The question is at which pressure the volume per atom of AlBAsN (P-6m2) reaches 15.0 Å³, within 0.1 Å³. It is answered by calculations with PBE+D3 in CP2K 2026.2. At settings other than 0, 1.5, 3 and 4.5 GPa, no runs could be done.

A first run is made at 0 GPa. It gives 15.8 Å³. It is known that pressure lowers the volume per atom. With the current value too high, the search therefore moves to 1.5 GPa, where the result is 14.9 Å³. The result therefore agrees with the target of 15.0 Å³ within the tolerance, and no further run is needed.